Which of these 11 crystals that contain tungsten has a minimum direct gap of 1.832 eV, to within 0.090 eV? To find out, we calculate the minimum direct gap for one candidate at a time, using PBE0@PBE in GPAW 26.7.0. The crystal structures used here were relaxed beforehand with a different method, rev-vdW-DF2. For each candidate, the mean atomic mass is already available. The table below lists it.

| candidate | mean atomic mass (u) |
|---|---|
| W4Te7Se (Pm) | 142 |
| WSiAs2O8 (Pm) | 41 |
| WMoSeS3 (Pm) | 76 |
| WMo2O6 (P3m1) | 52 |
| WSiBi2O8 (Pm) | 63 |
| WSiP2O8 (Pm) | 33 |
| WSiSb2O8 (Pm) | 49 |
| WMo3Te5S3 (Pm) | 100 |
| WO2 (P6_3/mmc) | 72 |
| WMoS4 (P-6m2) | 68 |
| WMoO6 (Amm2) | 47 |

When we choose among the candidates, a pattern from earlier results helps. In crystals that contain tungsten, those with a higher mean atomic mass mostly have a smaller minimum direct gap.

We start with WSiAs2O8, whose minimum direct gap comes out as 4.477 eV. To bring the value down, a crystal with a higher mean atomic mass is needed. W4Te7Se, with a mean atomic mass of 142 u, gives 1.785 eV. That is within the tolerance, which means we have found the crystal we wanted.